## The shear modulus of Fe (fcc) as a function of share of Fe replaced by Ni

Calculations with PBEsol, performed in the unnamed code, are used to determine the share of Fe replaced by Ni at which the shear modulus of Fe (fcc) equals 102.9 GPa to within 0.3 GPa. Calculations are available only at the following settings: 25, 50, 75 and 100 %.

The first run, at 100 %, gives 111.6 GPa.

The first run used the extreme setting, and the value it gave is too high. Only settings on one side of the range remain, so 50 % is tried next. It gives 103.5 GPa.

The direction of the last step was correct, but its size was insufficient. At 25 %, further along, the result is 102.8 GPa.

The target of 102.9 GPa is thereby met within the tolerance, and the search stops here.

Exactly 102.9 GPa would, by interpolation between the runs, correspond to a setting of about 28.6 %.